For SiGeO4 (I4_1md), the strain along [001] under uniaxial stress is varied until the mean nearest-neighbour distance reaches 1.795 Å within 0.002 Å. Each run is a PBEsol calculation in the unnamed code. Results are available for -2, -1, 0, +1 and +2 %, and nowhere in between.

First, at 0 %: 1.788 Å.

The value so far is too low. Since stretching a crystal usually moves its atoms apart, the next run uses +2 %, which gives 1.802 Å.

A linear estimate from the previous two runs gives about +1.0 %. Next comes +1 %, the nearest available setting, with 1.796 Å.

Since this lies within the tolerance of the target, no further runs are needed.